Among 8 crystals that contain cerium, we search for one whose shear modulus is 47.2 GPa within 1.0 GPa. The candidates are calculated one by one with MACE-MPA-0, using MACE 0.3.16. The table below gives the mean nearest-neighbour distance for each candidate, taken from earlier calculations.

| candidate | structure | mean nearest-neighbour distance (Å) |
|---|---|---|
| LaCeAu2Bi2Sb2 | Pmm2 | 3.1144 |
| LaCeCl6 | P-6 | 2.9331 |
| CeAuBiSb | Pmm2 | 3.1054 |
| CaCeZr2O7 | Imma | 2.1551 |
| BaNaCePO6 | F-43m | 2.0241 |
| LaCeZn17 | R3m | 2.6567 |
| KCeTiO4 | P4/nmm | 2.0958 |
| CeY2H9 | P-3m1 | 2.2205 |

In crystals that contain cerium, as earlier results show, the shear modulus mostly decreases as the mean nearest-neighbour distance becomes larger. This served as our guide in the search. The first candidate is CeAuBiSb, and its shear modulus comes out as 30.1 GPa. The result is below the target. We therefore pick LaCeCl6, whose mean nearest-neighbour distance is smaller at 2.9331 Å, and obtain 18.4 GPa. The result for LaCeCl6 moved away from the target, against the rule of thumb, so the mean nearest-neighbour distance is not all that counts. We continue the search. Since the value is too low, the next choice is CaCeZr2O7, with a smaller mean nearest-neighbour distance of 2.1551 Å. Its result is 75.5 GPa. A linear estimate from the last two results gives a mean nearest-neighbour distance of about 2.5407 Å. The closest remaining candidate is LaCeZn17, at 2.6567 Å. It gives 46.8 GPa. This crystal is the one the search was after. Finding it took four runs in total.